### Among crystals that contain cobalt: a crystal with a target density

A density of 10.60 g/cm³ is wanted, within 0.20 g/cm³. The candidates are 9 crystals that contain cobalt. Each is calculated in turn, with PET-OMat-S in UPET. The candidates are listed below, with their known mean atomic mass.

```
candidate       structure  mean atomic mass (u)
CoCuRu2             P-6m2                 81.15
CoRu2Sn           Heusler                 94.95
CoGe2TeO6           Fm-3m                 42.78
Ta4AlCo8Ag3        I4/mmm                 96.62
CoNi2Cu3Rh2          Fmm2                 71.60
Mn3Fe3Co2           P-4m2                 56.28
Al4Co2AgRu         I4/mmm                 54.34
CoCuPt       half-Heusler                105.85
Co2Rh              I4/mcm                 73.59
```

Earlier results for crystals that contain cobalt show that those with a higher mean atomic mass mostly have a higher density. This is used to guide the choice.

A first calculation is made for CoGe2TeO6. It gives 5.76 g/cm³. The value is too low. The next candidate, CoRu2Sn, has a higher mean atomic mass (94.95 u). For it, 10.68 g/cm³ is obtained. The crystal sought has therefore been found.